For CdNi2O4 (spinel), we look for the biaxial strain in the (110) plane that brings the volume per atom to 10.76 Å³, allowing a tolerance of 0.01 Å³. Each run is a PBEsol calculation in Quantum ESPRESSO 7.5. Only the following settings can be computed: -1.5, -0.75, 0, +0.75 and +1.5 %.

Our starting point is -0.75 %. There the result is 10.70 Å³.

We know that stretching a crystal usually gives it more volume. With the current value too low, this points to 0 % as the next setting, and the run there gives 10.76 Å³. This is within the tolerance, so the search ends here.